In this section, the biaxial strain in the (010) plane was sought at which the volume per atom of Zr2ZnNiGe2 (Immm) reached 15.74 Å³ to within 0.02 Å³. The runs were made with PBEsol in VASP 6.6.1. No settings other than -2.4, -1.6, -0.8 and 0 % could be used for the runs.

Starting at -2.4 %, the calculation gave 15.58 Å³.
Because stretching a crystal usually gives it more volume, and the value up to this point was too low, -1.6 % was taken as the next setting. It yielded 15.73 Å³.
With this value inside the tolerance, the search was complete after two runs.